Which of 11 crystals of two elements has an elastic constant C12 of 33.12 GPa, within 2.00 GPa? To answer this, the elastic constant C12 is computed for each candidate in turn, with PET-MAD-S 1.6+D3(BJ) in UPET.

Values of mean nearest-neighbour distance from earlier calculations are available for all candidates and are given below.

| candidate | structure | mean nearest-neighbour distance (Å) |
|---|---|---|
| Bi2Se3 | R-3m | 2.89 |
| AuI | P4_2/ncm | 2.65 |
| HgS | zinc blende | 2.56 |
| GaAs | wurtzite | 2.44 |
| HfSe2 | CdI2 type | 2.66 |
| MoSe2 | R3m | 2.52 |
| MgBr2 | R-3m | 2.67 |
| GaN | wurtzite | 1.94 |
| GaP | wurtzite | 2.35 |
| GaSb | wurtzite | 2.64 |
| CdTe | wurtzite | 2.82 |

Earlier results for crystals of two elements show that a larger mean nearest-neighbour distance mostly goes with a lower elastic constant C12. This tendency guided the choice of candidates.

Starting with GaN, the calculated value is 130.31 GPa. This result is too high, so a crystal with a larger mean nearest-neighbour distance is taken next: MgBr2, with 2.67 Å. It gives 14.82 GPa. By a straight line through the last two points, the target corresponds to a mean nearest-neighbour distance of about 2.55 Å. HgS, with 2.56 Å, is the closest of the remaining crystals and gives 53.27 GPa. The straight line through the two latest results indicates a mean nearest-neighbour distance of about 2.62 Å. Among those left, GaSb, at 2.64 Å, is nearest. It yields 35.09 GPa. This crystal is therefore the one sought.